You vary the biaxial strain in the (0001) plane for ZnS (P3m1) until its band gap comes to 1.81 eV within 0.03 eV. The calculations run in GPAW with PBE. For this task, you pick your runs from -2.4, -1.2, 0, +1.2 and +2.4 % and from nothing else.

A first calculation at 0 % gives 2.01 eV.

The value is above the target. A single run gives no direction, so you try -2.4 % next and get 2.05 eV.

Since the result moved away from the target, you go the other way to +1.2 %. The result is 1.89 eV.

Drawing a straight line through the last two results puts the target near +3.0 %. The run at +2.4 %, the nearest setting, gives 1.76 eV.

No setting reaches the target of 1.81 eV. The neighbouring settings +1.2 % and +2.4 % give results on either side of it, but neither lies within the tolerance. The closer one is +2.4 %, with 1.76 eV. A straight line between the two results crosses the target at about +1.9 %.

The following table gathers the runs described above, in the order in which they ran.

```
strain (%)  band gap (eV)
0                    2.01
-2.4                 2.05
1.2                  1.89
2.4                  1.76
```